For TiPd (Pmma), the strain along [001] under uniaxial stress is sought at which the transverse strain comes to 0.17 %, with a tolerance of 0.03 %. The runs are PBEsol calculations performed in the unnamed code. Runs can be performed at -1, -0.5, +0.5 and +1 % and at no other settings.

The first run, at +0.5 %, gives -0.15 %. The current value is too low. It is known that a crystal that is stretched in one direction usually shrinks across it. The search therefore moves to -1 %, which yields 0.32 %.

A linear estimate from the last two runs gives about -0.52 %. Since -0.5 % is the nearest available setting, it is used next, yielding 0.16 %. Since this is within the tolerance, the search terminates here, having required three runs.

A complete record of the runs described above, in the order in which they were made, is given in the following table.

```
strain (%)  transverse strain (%)
0.5                         -0.15
-1                           0.32
-0.5                         0.16
```